Which share of Se replaced by As gives BaTiSe3 (P3m1) a lattice parameter a of 4.6262 Å, within 0.0007 Å? Runs with PET-OMat-S in UPET 0.3.1 are carried out until this is settled. Each run must use one of the following settings: 0, 5.56, 11.11 and 16.67 %.

A first calculation is made at 16.67 %. The result is 4.6365 Å.

An initial value above the target, obtained at the limit of the range, left settings on only one side to try. Next was 11.11 %: 4.6321 Å.

According to a straight line through the last two points, the target lies at roughly 3.7 %. At 5.56 %, the nearest available setting, the value is 4.6264 Å.

The result falls within the tolerance, and the search stops after three runs.